**Finding the pressure that gives LuNbO4 (P-4m2) a wanted mean nearest-neighbour distance**

For LuNbO4 (P-4m2), we look for the pressure that brings the mean nearest-neighbour distance to 2.0524 Å, within 0.0007 Å. Each setting is calculated with PET-MAD-S 1.6, using UPET 0.3.1. Possible runs are restricted to the settings 0, 5, 10, 15 and 20 GPa.

At 0 GPa the result is 2.0664 Å. Current value: too high. Because pressure usually brings the atoms closer together, the search moves toward 5 GPa. Result: 2.0623 Å. A linear estimate through the two latest runs points to about 17.1 GPa. Taking the nearest setting, 15 GPa, we obtain 2.0551 Å. The linear estimate from the last two runs is about 18.7 GPa. The nearest setting that can be used is 20 GPa. It gives 2.0523 Å. The result falls within the tolerance. No further runs are needed.